Matching a target electron affinity among films that contain arsenic

Which of 10 films that contain arsenic has an electron affinity of 4.93 eV, within 0.06 eV? The electron affinity is calculated for one candidate at a time, with HSE06 in the unnamed code.

The table lists the mean nearest-neighbour distance of each candidate, taken from earlier calculations.

```
candidate        crystal structure    film  mean nearest-neighbour distance (Å)
LaAs2(001)                  P2_1/c  10.2 Å                                2.668
SrMg2As2(10-11)              P-3m1  16.9 Å                                2.756
GaAlAs2(110)                 I-42d  18.0 Å                                2.447
Co2As2O7(110)                 C2/m   5.0 Å                                1.742
In4AsP3(11-20)                P3m1   8.4 Å                                2.530
ZnInAsSe(11-20)                R3m   4.2 Å                                2.453
CoAs2O6(11-20)               P-31m   7.2 Å                                1.784
Mn2As2O7(110)                 C2/m   5.2 Å                                1.754
ZnInAsTe(11-20)                R3m   4.3 Å                                2.507
CuGe2As3(010)                   Cc  11.9 Å                                2.367
```

For films that contain arsenic, earlier results suggest that the mean nearest-neighbour distance and the electron affinity tend to move in opposite directions. Candidates with a larger mean nearest-neighbour distance are therefore expected to have a smaller electron affinity.

Calculating LaAs2(001) first gives an electron affinity of 3.06 eV.

To bring the value up, the search moves to a smaller mean nearest-neighbour distance. With 1.784 Å, CoAs2O6(11-20) is chosen, and it gives 4.95 eV.

This crystal meets the target within the tolerance, which ends the search after two runs.